For Zr2CN (R-3m), the aim is a density of 6.968 g/cm³, within 0.010 g/cm³, by adjusting the biaxial strain in the (0001) plane. Each run is calculated with PBEsol in VASP 6.6.1. Runs could be performed at -1.5, -0.75, 0, +0.75 and +1.5 % and at no other settings.

The search starts at 0 %, which gives 7.036 g/cm³. Since stretching a crystal usually lowers its density and the present value is too high, +1.5 % is the natural next setting. It yields 6.896 g/cm³.

A straight line through the last two runs reaches the target at about +0.73 %. The nearest available setting, +0.75 %, gives 6.965 g/cm³. The result meets the target of 6.968 g/cm³ within the tolerance, so the search stops here.